The question is at which pressure the minimum direct gap of AlGaO3 (Cm) reaches 3.39 eV, within 0.01 eV. I answered it with PBEsol+D3(BJ) calculations in SIESTA. The crystal structures had been relaxed beforehand with PBEsol, a different method from the one used here. I can only run it at 0, 1.5, 3 and 6 GPa.

At 6 GPa, the first result is 3.51 eV. My first run sat at the very end of the available settings. Its value came out too high. So the search can only move in one direction. I ran 3 GPa next. The result is 3.38 eV. That result meets the target within the tolerance. No further runs are needed. For exactly 3.39 eV, interpolation between the runs gives about 3.23 GPa.